Target: a mean nearest-neighbour distance of 2.539 Å for CaMgZn4As4 (P2/m), give or take 0.001 Å. The setting to find is the biaxial strain in the (001) plane. Calculations are done with PBEsol in the unnamed code. The available settings are -3.6, -2.4, -1.2 and 0 %. There are no runs at any other setting.

Starting point: 0 %, which gives 2.564 Å.

The value so far is too high. Since stretching a crystal usually moves its atoms apart, the next setting to try is −2.4 %, on the side that this points to. It gives 2.549 Å.

On a straight line through the last two results, the target sits at about −4.0 %. At −3.6 %, the nearest setting, we get 2.539 Å.

This lies within the tolerance of the target, and the search is done.